Our task is to find the biaxial strain in the (001) plane at which Ba3ZrTi2O9 (Pmm2) has a mean nearest-neighbour distance of 2.145 Å, within 0.001 Å. We shall do this by running SevenNet-0 calculations in SevenNet. We are limited to a fixed set of settings here, namely 0, +1.2, +2.4 and +3.6 %, so no other values can be chosen.

At 0 %, the first run comes out at 2.135 Å.

With the value currently too low, we can use the fact that stretching a crystal usually moves its atoms apart. This points us to +2.4 %, which gives 2.152 Å.

A straight line through the last two runs reaches the target at about +1.4 %. The nearest setting available is +1.2 %, which gives 2.145 Å.

This lies within the tolerance, so the search is finished after three runs.